For SrZrO3 (Pnma), I searched for the strain along [010] under uniaxial stress that sets its uniaxial stress to 1.8 GPa, within 0.4 GPa, using PBEsol in VASP 6.6.1. The settings available to me were limited to -1.5, -0.75, +0.75 and +1.5 %.

I began with +1.5 %, which gives 3.4 GPa. So far the value was too high. It is well established that more stretching needs more tensile stress, so the next setting to try was +0.75 %, and it gave 1.7 GPa. That is close enough to the target of 1.8 GPa, so the search ends after two runs.